# B2SbAs (R3m): setting the lattice parameter a through the choice of share of B replaced by Al

To find the share of B replaced by Al at which B2SbAs (R3m) has a lattice parameter a of 3.54 Å (within 0.03 Å), I ran a series of r2SCAN calculations in VASP. It should be said that the calculations are restricted to 0, 25, 50, 87.5 and 100 %.

At 25 %, the calculation gives 3.75 Å. Because the result is too high and the trend is not yet known, I ran a second calculation at 87.5 %. The result was 4.13 Å. The last step went the wrong way, so the next run was at 0 %, on the other side. It gave 3.56 Å. This lies within the tolerance, so the search ends here.